Question: which of 15 crystals that contain sulfur has a minimum direct gap of 0.843 eV, within 0.050 eV? Method: LDA in CP2K, one candidate per run. For each candidate, the formation energy is known from earlier calculations. The values follow.

| candidate | structure | formation energy (eV/atom) |
|---|---|---|
| GaInS2 | P3m1 | −0.67 |
| Ge2SnS3 | P3m1 | −0.38 |
| In2SeS | P-3m1 | −0.56 |
| MgCu2SiSe2S2 | Fmm2 | −0.66 |
| MoSeS | C2/m | −0.90 |
| AlGaS3 | R32 | −0.97 |
| Ga3InSe2S2 | P3m1 | −0.61 |
| MgHgS2 | P-4m2 | −0.84 |
| MgAl2Se2S2 | R-3m | −1.15 |
| Mg3Cd2Se2S3 | R3m | −1.03 |
| Mg3Zn2S5 | I4/mmm | −1.17 |
| Cd3Se2S | Imm2 | −0.57 |
| BiSb3Te3S3 | Cm | −0.21 |
| Sn4Se3S5 | P3m1 | −0.42 |
| Pb5Te4S | C2/m | −0.42 |

The choice is guided by earlier results for crystals that contain sulfur. In these, a higher formation energy mostly comes with a smaller minimum direct gap.

First candidate: Mg3Zn2S5, with a minimum direct gap of 1.237 eV.

This is too high. A crystal with a higher formation energy is next: AlGaS3, with −0.97 eV/atom. It gives 1.598 eV.

The run for AlGaS3 went the wrong way. The formation energy evidently does not settle the outcome by itself. We are above the target, so we look for a higher formation energy. The choice falls on Cd3Se2S, with −0.57 eV/atom, which gives 0.489 eV.

The last two points, joined by a straight line, reach the target near a formation energy of −0.70 eV/atom. GaInS2 is the nearest candidate left (−0.67 eV/atom). It gives 0.824 eV.

The search ends with this crystal, after four runs. Its result is within the tolerance.